Here we want to know what biaxial strain in the (111) plane brings the phonon-limited electron mobility at 300 K in the strained plane of ZnO (zinc blende) to 252.29 cm²/(V s), within a tolerance of 3.00 cm²/(V s). Each step is a calculation with PBEsol using Quantum ESPRESSO. Mobilities combine HSE06 bands (VASP) with GGA electron–phonon couplings (Quantum ESPRESSO). In this tutorial, the only settings we can run are -3, -2, -1 and 0 %.

Our first try is at 0 %, and it gives 311.50 cm²/(V s). Because we started at an extreme setting and the result was too high, there is only one direction left to go. Next comes -2 %, which gives 271.14 cm²/(V s).

Next, we draw a straight line through the last two points. It meets the target near -2.9 %, so we run at -3 %, the closest setting, and get 250.66 cm²/(V s). This result is close enough to the target of 252.29 cm²/(V s), and the search stops here after three runs.